Goal for TaNbAl2O8 (Cm): find the strain along [010] under uniaxial stress at which its density reaches 5.18 g/cm³, within 0.01 g/cm³. We calculate this with SevenNet-l3i5 in SevenNet 0.13.0. The available settings are limited to -4.5, -3, -1.5 and 0 %, and the answer must be sought among these.

At −3 % the first run comes out at 5.25 g/cm³. The value so far is too high. Since stretching a crystal usually lowers its density, the next run uses 0 %, which gives 5.18 g/cm³. Close enough to 5.18 g/cm³, so we're done.